Here is how I looked for the pressure that brings the minimum direct gap of Sr2AlBiO6 (Fm-3m) to 0.790 eV, within 0.030 eV. All runs used PBEsol in VASP 6.6.1. The setup allows runs at 0, 3, 6 and 9 GPa, but not at any other setting.

First I tried 0 GPa and got 0.252 eV. After the first result came back too low at an end of the range, the search could only go one way. 6 GPa was next in line and returned 0.609 eV. A straight line through the last two runs reaches the target at about 9.0 GPa. The nearest setting available is 9 GPa, which gave 0.774 eV. Since that falls inside the tolerance, no further runs were needed. In total it took three runs.

I have put every run mentioned above into the table below, listed in the order they were carried out.

```
pressure (GPa)	minimum direct gap (eV)
0	0.252
6	0.609
9	0.774
```